Aim: among 9 copper-doped crystals that contain nickel, find one with a substitution energy of 0.361 eV (tolerance 0.050 eV). Each candidate is calculated in turn with MACE-MPA-0, using MACE.

Change in volume per atom for each candidate, from earlier calculations:

| candidate | crystal structure | defect | change in volume (%) |
|---|---|---|---|
| Co3NiSi4 | R3 | Cu-doped, cell of 32 atoms | 0.5 |
| Al2NiRu | P4/mmm | Cu-doped, cell of 32 atoms | −0.5 |
| Ga5Ni | I4/mcm | Cu-doped, cell of 24 atoms | 1.5 |
| ScNi2 | cubic Laves | Cu-doped, cell of 24 atoms | 0.5 |
| Nb4NiSi | P4/mcc | Cu-doped, cell of 24 atoms | 0.4 |
| Ni | fcc | Cu-doped, cell of 27 atoms | 0.3 |
| FeNiPt2 | P4/mmm | Cu-doped, cell of 32 atoms | −0.2 |
| NiB | Cmcm | Cu-doped, cell of 24 atoms | 0.7 |
| TiNiSi4 | P4/mmm | Cu-doped, cell of 24 atoms | 0.8 |

Guide for the search: among copper-doped crystals that contain nickel, the change in volume per atom and the substitution energy have mostly risen together in earlier results, a larger change in volume per atom going with a higher substitution energy.

1. Started with Cu-doped Ni. Its substitution energy comes out at 0.189 eV.
2. Since the last result is too low, tried Cu-doped ScNi2 (a larger change in volume per atom, 0.5 %) and got 0.362 eV.

Match found: this is the crystal that was looked for. Search closed.